## Matching a wanted bulk modulus within crystals of space group I4/mmm that contain molybdenum

The goal is a crystal with a bulk modulus of 166 GPa. A deviation of up to 6 GPa is accepted. There are 14 crystals of space group I4/mmm that contain molybdenum to choose from. We calculate them one by one with PET-MAD-S 1.6 in UPET 0.3.1. Earlier calculations give the formation energy of each candidate. The table lists these values.

```
candidate   formation energy (eV/atom)
Nb7Mo                            -0.02
Al3Mo2                           -0.12
NbV2Mo2C5                        -0.31
TiMo2                            -0.18
Ta2Mo5                           -0.13
Nb2Mo3                           -0.05
MoSi2                            -0.47
Zr2NbMo2C5                       -0.49
Ti2Al12WMo                       -0.36
Al4CuMo                          -0.14
Pd3Mo                            -0.02
Ti3MoC4                          -0.84
NbMo2                            -0.08
Hf2NbMo2C5                       -0.54
```

Earlier work on crystals of space group I4/mmm that contain molybdenum shows a trend. A higher formation energy mostly comes with a lower bulk modulus. The next candidate is chosen with this in mind.

1. First comes Al3Mo2. Its result is 142 GPa.
2. Too low. The next candidate should have a lower formation energy. TiMo2, at -0.18 eV/atom, gives 162 GPa.

This meets the target of 166 GPa, so the search ends here.